The mean nearest-neighbour distance of crystals of space group Cm that contain tin: a search for a given value

Calculations with PBEsol in Quantum ESPRESSO 7.5 are performed on one candidate at a time to find which of 11 crystals of space group Cm that contain tin has a mean nearest-neighbour distance of 2.964 Å, within 0.010 Å.

For all candidates the mean atomic mass is available beforehand, as given below.

```
candidate,mean atomic mass (u)
Mg2Sn2SeS3,57.6
GeSnS2,63.9
CdGe2SnN4,54.1
GeSnTe2,111.6
GeSnSe2,87.3
Ge4SnSe5,80.4
Cd2Sn2SeS3,79.7
Ge2Sn2SeS3,69.7
GaSn11,114.6
Ge4SnTe5,104.7
In2Ag2Sn,112.8
```

Earlier results for crystals of space group Cm that contain tin show that those with a higher mean atomic mass mostly have a larger mean nearest-neighbour distance. This trend was used to guide the choice of candidates.

The search is begun with Ge2Sn2SeS3, giving 2.681 Å. To raise the result, a crystal with a higher mean atomic mass is selected: GeSnSe2 (87.3 u). Its calculation yields 2.758 Å. The value is too low, and Ge4SnTe5, having a higher mean atomic mass of 104.7 u, is therefore examined. It gives 2.857 Å. This result is too low, so a crystal with a higher mean atomic mass is taken next: GaSn11, with a mean atomic mass of 114.6 u. It gives 2.973 Å. The target of 2.964 Å is reached within the tolerance, and the search was completed after four runs with this crystal.